# Search over biaxial strain in the (110) plane for a set density in GaAs (zinc blende)

Calculations with PBEsol, run in VASP 6.6.1, are used to find the biaxial strain in the (110) plane at which GaAs (zinc blende) has a density of 5.37 g/cm³ to within 0.01 g/cm³. No settings other than -1, 0, +1 and +2 % are available for calculation.

First run: 5.30 g/cm³ at 0 %. −1 % is chosen next because the value is too low and stretching a crystal usually lowers its density. It gives 5.37 g/cm³. The result is close enough to the target, and no further runs are needed.